The aim is to find the share of N replaced by C at which TaVN2 (Pmm2) attains a density of 10.50 g/cm³, to within 0.03 g/cm³. Calculations with MACE-MPA-0 in MACE 0.3.16 provide the answer. Runs are available at 0, 25, 50, 75 and 100 % and at no other settings.

The search starts at 25 %, where the result is 10.69 g/cm³. We need a second point to find the direction, as the result is too high. At 75 %, the calculation yields 10.30 g/cm³.

A linear estimate places the target at about 49 %. Taking the nearest available setting, 50 %, we obtain 10.50 g/cm³. With this result inside the tolerance, the search concludes.

The runs discussed above appear in order in the following table.

<table>
<tr><th>share replaced (%)</th><th>density (g/cm³)</th></tr>
<tr><td>25</td><td>10.69</td></tr>
<tr><td>75</td><td>10.30</td></tr>
<tr><td>50</td><td>10.50</td></tr>
</table>